Finding the biaxial strain in the (10-10) plane that sets the in-plane stress of Ru7B3 (P6_3mc)

For Ru7B3 (P6_3mc), the in-plane stress should be -4.5 GPa, within 1.0 GPa. Which biaxial strain in the (10-10) plane gives this? r2SCAN calculations in VASP are used to find out. The available settings are -2, -1, +1 and +2 %, and no others.

The calculation at -2 % comes first. It gives -10.3 GPa.

At this point the value is too low. The next setting follows from a known fact: more stretching needs more tensile stress. So we take +1 %. This gives 4.8 GPa.

Draw a straight line through the last two results. It meets the target near -0.8 %. So the next run is at -1 %, which gives -5.1 GPa.

The result is close enough to -4.5 GPa. The search ends after three runs.